For SiGeO4 (P-42_1m), we search for the biaxial strain in the (100) plane that brings the band gap to 2.702 eV. A result within 0.030 eV counts as a match. The method is PBEsol, and the program is VASP. The runs are limited to -1.6, -0.8, 0, +0.8 and +1.6 %.

We start at 0 %. The result is 2.964 eV. The value is too high. With only one run, we do not know which direction helps. We try +1.6 % next and get 2.688 eV. This is within the tolerance of the target, so the search ends.